### Finding the pressure that gives TiAlCu2 (Heusler) a chosen Grüneisen parameter

The question is which pressure gives TiAlCu2 (Heusler) a Grüneisen parameter of 1.551, with a tolerance of 0.010. Runs with PBEsol in VASP settle it. The setting must come from the list 0, 4, 8 and 16 GPa, as these are the only values at which a run is possible.

At 0 GPa, the starting point, the calculation yields 1.751. With the first run at the outermost setting and its value too high, all remaining settings lie on a single side. The calculation therefore continues with 8 GPa, which yields 1.636.

A straight line through the two latest runs meets the target near 13.9 GPa. The closest setting on offer is 16 GPa. It returns 1.556. This meets the target 1.551 within the tolerance and ends the search after three runs.